Calculations with PET-MAD-S 1.6 in UPET 0.3.1 are used to find the strain along [001] under uniaxial stress at which SnO2 (rutile) has a basal-plane lattice thermal conductivity at 300 K of 35.5 W/(m K), to within 0.1 W/(m K). The choice is limited to -1, -0.5, 0, +0.5 and +1 %, because runs were possible only at these settings.

The first run, at 0 %, gives 36.1 W/(m K).

This lies above the target. To find out which way to go, a second run is made at −0.5 %, and it gives 36.3 W/(m K).

From a straight line through the last two runs, the target should be reached near +1.50 %. The run at +1 %, the nearest available setting, gives 35.6 W/(m K).

This is within the tolerance, so the search ended after three runs.